To find the pressure at which the lattice parameter c of ZnCd2S3 (Imm2) comes to 5.5996 Å within 0.0060 Å, we ran r2SCAN+D4 calculations in the unnamed plane-wave code. The possible settings were 0, 1.5, 3 and 6 GPa, and runs were restricted to these.

A first run was made at 1.5 GPa and gave 5.6885 Å. Because pressure usually shortens the lattice parameters and the last result was too high, the next setting followed directly: 3 GPa. Its run gave 5.6563 Å. The last two runs, joined by a straight line, pointed to about 5.6 GPa. The next run was at 6 GPa, the nearest available setting, and gave 5.6022 Å. This was close enough to 5.5996 Å, which ended the search after three runs.